## LiAl (Fd-3m): adjusting biaxial strain in the (111) plane to reach a set in-plane stress

The in-plane stress of LiAl (Fd-3m) should come to −1.5 GPa, within 0.3 GPa. The biaxial strain in the (111) plane that achieves this is sought with PBEsol in VASP 6.6.1. Runs are possible only at -2, -1, +1 and +2 %.

Starting at +1 % yields 1.2 GPa. So far the result is too high, and more stretching needs more tensile stress. That points to −2 %, which gives −2.9 GPa. The last two results, joined by a straight line, point to about −1.0 %. At −1 %, the closest setting, the value is −1.4 GPa. Close enough to −1.5 GPa. The search stops after three runs.